### Selection of a crystal by density from crystals that contain copper

Among 11 crystals that contain copper, one with a density of 3.86 g/cm³, within 0.20 g/cm³, is sought. The density is calculated for one candidate after another with MACE-MPA-0 in MACE 0.3.16.

The table below gives the mean atomic mass, which is known beforehand for each candidate.

```
candidate   structure  mean atomic mass (u)
Al3Cu           P-6m2                  36.1
GaCuBSe4          I-4                  65.7
Ni4CuAgSn2       R-3m                  80.5
SrCu2P2O6      I4/mcm                  33.9
KNa2CuO2         I4mm                  30.1
Mn3Cu2O5         R-3m                  37.2
Mg2Cu4SiSn      P-3m1                  56.2
CdCu2GeTe4        I-4                 102.8
Cd4Cu4AsP3      P-43m                  72.6
InCuAgAu        F-43m                 120.8
In2CuO4        spinel                  51.0
```

For crystals that contain copper, a higher mean atomic mass has mostly been found together with a higher density. The next candidate is chosen on this basis. A density of 5.18 g/cm³ is obtained for the first candidate, GaCuBSe4. As the value is too high, In2CuO4 is calculated next, its mean atomic mass being lower at 51.0 u. The result is 6.42 g/cm³. Against the rule of thumb, the result for In2CuO4 lies further from the target, so other factors besides the mean atomic mass must play a role. The search continues. As the value is too high, KNa2CuO2 is calculated next, its mean atomic mass being lower at 30.1 u. The result is 2.84 g/cm³. Linear estimation from the last two results gives a mean atomic mass of about 36.1 u. The nearest remaining candidate, Al3Cu (36.1 u), is calculated and gives 3.99 g/cm³. The target value of 3.86 g/cm³ is reached with this crystal, after four runs in total.